We have 11 crystals that contain platinum and want one whose density of states near the Fermi level is 0.43 states/eV per atom, give or take 0.02 states/eV per atom. We calculate the density of states near the Fermi level for one candidate after another with PBEsol in VASP.

From earlier calculations we already have the volume per atom of each candidate, and we put them in a table.

<table>
<tr><th>candidate</th><th>structure</th><th>volume per atom (Å³)</th></tr>
<tr><td>MnPt</td><td>CsCl type</td><td>14.564</td></tr>
<tr><td>AgPt</td><td>Pmmn</td><td>15.712</td></tr>
<tr><td>MnAgPtPb</td><td>F-43m</td><td>17.752</td></tr>
<tr><td>Fe2Ni3Pd2Pt</td><td>Pmm2</td><td>12.440</td></tr>
<tr><td>HfPtSi2</td><td>Pmc2_1</td><td>16.031</td></tr>
<tr><td>NbPtSi2</td><td>Pmmm</td><td>14.352</td></tr>
<tr><td>MnCoPdPt</td><td>P4mm</td><td>13.521</td></tr>
<tr><td>YZrPt4</td><td>F-43m</td><td>17.657</td></tr>
<tr><td>PtIr7</td><td>Cmmm</td><td>14.193</td></tr>
<tr><td>Fe3Ni4Pt</td><td>Pmmm</td><td>11.429</td></tr>
<tr><td>Ni3Pt</td><td>Imm2</td><td>11.761</td></tr>
</table>

We lean on a trend from earlier results. In crystals that contain platinum, the ones with a larger volume per atom mostly show a lower density of states near the Fermi level, and that tells us where to look. We start with Ni3Pt, and its density of states near the Fermi level comes out at 1.82 states/eV per atom. Since we're above the target, we try MnAgPtPb, with its larger volume per atom of 17.752 Å³. It gives 0.42 states/eV per atom. Here we find it: this is the crystal we are after.